Question: which of 13 crystals of space group C2 has a band gap of 4.3 eV, within 0.2 eV? Band gap was calculated one candidate at a time with PBE in GPAW. The mean nearest-neighbour distance of each candidate is known from earlier calculations:

| candidate | mean nearest-neighbour distance (Å) |
|---|---|
| CsRb3Ga4S8 | 2.63 |
| Ta3NbBi4 | 2.88 |
| HfTiSi3Ge | 2.62 |
| CuAuSn4Pb4 | 2.85 |
| Mg2Ge2AsP3 | 2.42 |
| Ge6Te3Se2S | 2.67 |
| HfTaSi2Ge2 | 2.64 |
| K2Na2SiGeAs4 | 2.75 |
| CoCu2SnTe4 | 2.59 |
| Cd4CuAuSn4 | 2.76 |
| TiSi3O8 | 1.65 |
| Zr3Hf3Ge2O16 | 1.96 |
| Cs3RbGa4S8 | 2.66 |

Earlier results for crystals of space group C2 show that those with a larger mean nearest-neighbour distance mostly have a smaller band gap. That guides the choice here. The first run, for HfTiSi3Ge, gives 0.0 eV. Below target, so the next candidate has a smaller mean nearest-neighbour distance: TiSi3O8 at 1.65 Å. It gives 4.4 eV. That is close enough to 4.3 eV to be within the tolerance, so this crystal is the one sought.